The task is to find which of 12 crystals that contain gallium has a minimum direct gap of 0.82 eV, within 0.10 eV. The minimum direct gap is calculated for one candidate at a time, with HSE06@PBE in GPAW. Atomic positions and cells were relaxed beforehand with PBEsol.

The following table gives the mean atomic mass of each candidate, known beforehand.

```
candidate      structure  mean atomic mass (u)
GaInB2N4            P3m1                 32.77
ZnGa4CdO8          F-43m                 41.76
Al2Ga2SbAs3          R3m                 67.49
Ga3P2N            Cmc2_1                 47.52
AlGa2SbAs2          Imm2                 73.01
GaB2PN2            I-4m2                 25.06
AlGa5As6            Pmm2                 68.76
GaSb         zinc blende                 95.74
GaInO3               R3c                 46.51
YAl3Ga2N6           P3m1                 32.78
AlGa2Sb3          P6_3mc                 88.62
AlGaAsP             P3m1                 50.65
```

For crystals that contain gallium, earlier results link mean atomic mass and minimum direct gap. A higher value of one mostly comes with a lower value of the other. The choice of candidates follows this.

Candidate 1 is GaInB2N4, with a minimum direct gap of 1.73 eV. This result is too high. A crystal with a higher mean atomic mass is therefore next. This is AlGaAsP, with a mean atomic mass of 50.65 u. It gives 1.98 eV. AlGaAsP does not follow the rule of thumb. Its result lies further from the target. Clearly the mean atomic mass is not the whole story, and the search continues. To come down, the next choice is AlGa2SbAs2, whose mean atomic mass of 73.01 u is higher. It gives 1.12 eV. A straight line through the last two results puts the target at a mean atomic mass of about 80.81 u. Among the remaining candidates, AlGa2Sb3 comes nearest, at 88.62 u. It gives 0.88 eV. AlGa2Sb3 meets the target with 0.88 eV. The search took four runs.